**Choosing the pressure for a desired density in SiC (P3m1)**

Using Tersoff as run in LAMMPS, calculations are performed for SiC (P3m1) at several values of the pressure until its density lies within 0.005 g/cm³ of 3.339 g/cm³. The calculations are possible at the settings 0, 2.5, 5 and 7.5 GPa and at no others.

The search begins at 0 GPa, where the result is 3.301 g/cm³.

So far the value is too low. Since pressure raises the density, the next setting should lie on the side that corrects this, and 5 GPa was chosen. It gave 3.372 g/cm³.

Drawing a straight line through the last two runs places the target near 2.7 GPa. The closest setting that can be used is 2.5 GPa, and there the result is 3.337 g/cm³.

This is close enough to the target to end the search, which took three runs in total.